Finding the share of S replaced by Se at which NaYS2 (R-3m) reached the band gap we wanted

We wanted to find the share of S replaced by Se at which NaYS2 (R-3m) had a band gap of 1.94 eV, give or take 0.02 eV. For that we ran TPSS in VASP. All the crystal structures had been relaxed beforehand with r2SCAN, and those were the structures the calculations used. Only the settings 0, 33.3, 50, 83.3 and 100 % are admissible for the calculations.

We opened with a run at 0 %. It returned 2.39 eV. That first run, at the outermost setting, gave a value that was too high. Nothing lay past it, so we went the other way to 33.3 %, and the result was 2.23 eV. From the last two runs, a linear estimate gave about 94 %. We could not run exactly there, so we took 100 % and got 1.95 eV. This was close enough to 1.94 eV, so no further runs were needed.